This page records a search for the thickness of a film with (11-20) faces that brings the mean nearest-neighbour distance of TaC (WC type) to 2.115 Å (tolerance 0.003 Å), using PET-MAD-S 1.6 in UPET. The only settings available for runs are 6, 7.6, 9.1 and 10.6 Å.

The first run, at 7.6 Å, gives 2.151 Å. Too high so far. With only one point the direction is unclear, so the second run is at 10.6 Å, giving 2.175 Å. Moving that way made it worse, so I went to the other side, to 6 Å, and got 2.114 Å. That is close enough to 2.115 Å, so I ended the search here.

Below is the full list of runs, in the same order as I carried them out.

| thickness (Å) | mean nearest-neighbour distance (Å) |
|---|---|
| 7.6 | 2.151 |
| 10.6 | 2.175 |
| 6 | 2.114 |